The question in this part is which of 12 crystals of three elements has a formation energy of -2.540 eV/atom, within 0.100 eV/atom, where the formation energy is calculated for one candidate at a time with PBE in VASP.

For each of the candidates, the mean nearest-neighbour distance had already been calculated previously, and the values are listed below.

| candidate | structure | mean nearest-neighbour distance (Å) |
|---|---|---|
| PdWGe2 | P2_1 | 2.57 |
| WMo2Si6 | C222 | 2.57 |
| NaCr2S4 | P2/m | 2.45 |
| Ti4VC5 | R-3m | 2.14 |
| YTaO4 | P2_1 | 2.05 |
| LiBiO3 | R-3 | 2.12 |
| Ni5CuBi2 | Amm2 | 2.56 |
| Al3InO6 | R-3 | 1.91 |
| LiPO2 | R-3m | 2.13 |
| HfWS4 | I-4 | 2.30 |
| YAgF4 | R-3m | 2.30 |
| Zn5CdO6 | P-4m2 | 2.02 |

For crystals of three elements, earlier results indicate that a larger mean nearest-neighbour distance usually goes together with a higher formation energy. This helped in deciding which candidate to try.

1. The first calculation was done for WMo2Si6, and the result is -0.403 eV/atom.
2. Because the last result is too high, LiBiO3 was taken next, as its mean nearest-neighbour distance of 2.12 Å is smaller, and the calculation gives -1.206 eV/atom.
3. The value is above the target, so the search moves to a candidate with a smaller mean nearest-neighbour distance. This is Zn5CdO6, whose mean nearest-neighbour distance is 2.02 Å, and it gives -1.348 eV/atom.
4. As this is too high, a crystal with a smaller mean nearest-neighbour distance was needed, so Al3InO6 (mean nearest-neighbour distance of 1.91 Å) came next and gave -2.576 eV/atom.

That is within the tolerance, which identifies this crystal as the one being searched for.